For La2Au2SnAs (P-6m2), at which biaxial strain in the (0001) plane does the density come to 9.395 g/cm³ within 0.006 g/cm³? This is settled by PBE calculations in VASP 6.6.1. Worth bearing in mind that runs are limited to -3, -2, -1 and 0 %.

Starting at 0 %, the result is 9.349 g/cm³. Current result too low. Physically, stretching a crystal usually lowers its density. That points towards -1 %, which returns 9.396 g/cm³. That is near enough to 9.395 g/cm³. Search finished after two runs. An interpolation between the runs suggests that 9.395 g/cm³ itself would come at roughly -0.98 %.